For ZrHfSi2Ge2 (C2), the volume per atom depends on the strain along [001] under uniaxial stress. We look for the setting that gives 16.610 Å³, within 0.010 Å³, using PBEsol in VASP. Not every setting can be computed. The runs are limited to -2.25, -1.5, -0.75 and 0 %.

The first run, at 0 %, gives 16.691 Å³. Here the result is too high. Since stretching a crystal usually gives it more volume, we can tell where to look rather than guess. The next run uses -1.5 %, and it yields 16.545 Å³. The last two runs define a straight line. It meets the target at about -0.83 %, so we take the nearest setting, -0.75 %. The result is 16.616 Å³. This meets the target of 16.610 Å³ within the tolerance. The search took three runs.